## A target elastic constant C12 among crystals of the CdI2 type

The task was to identify, among 9 crystals of the CdI2 type, a crystal with an elastic constant C12 of 144 GPa ± 4 GPa. I calculated candidates one by one using PET-OMAD-S in UPET 0.3.1.

The table below gives the formation energy of each candidate, taken from earlier calculations.

| candidate | formation energy (eV/atom) |
|---|---|
| CaSi2 | -0.4084 |
| Ta2Nb | -0.0062 |
| LiCu2 | 0.0167 |
| LiAu2 | -0.3006 |
| NbRe2 | -0.0314 |
| Al2Mo | -0.1512 |
| BaPb2 | -0.4739 |
| LiAg2 | -0.1011 |
| Nb2Mo | -0.0625 |

Among crystals of the CdI2 type, earlier results indicate that a higher formation energy usually comes with a higher elastic constant C12. This tells me which candidate to try.

I began with Al2Mo, whose elastic constant C12 I calculated as 119 GPa. To bring the value up, I picked Nb2Mo, with a higher formation energy (-0.0625 eV/atom), and got 142 GPa. With this result inside the tolerance, I have found the crystal, after two runs.